Which biaxial strain in the (10-10) plane gives KIO3 (R3m) a band gap of 2.60 eV, within 0.01 eV, is the question here, and calculations with HSEsol in VASP settle it. The crystal structures rest on a relaxation with PBEsol, carried out before the present calculations. Only the settings -0.8, 0, +0.8 and +1.6 % enter the calculations, so the answer must come from among them.

We begin at +1.6 % and obtain 2.73 eV. With the first run at the edge of the range and its value too high, every remaining candidate lies on one side. The search turns to +0.8 % and obtains 2.66 eV. A straight line through the last two runs reaches the target at about +0.11 %. The nearest available setting is 0 %, and it gives 2.60 eV. The value now falls within the tolerance, which ends the search after three runs.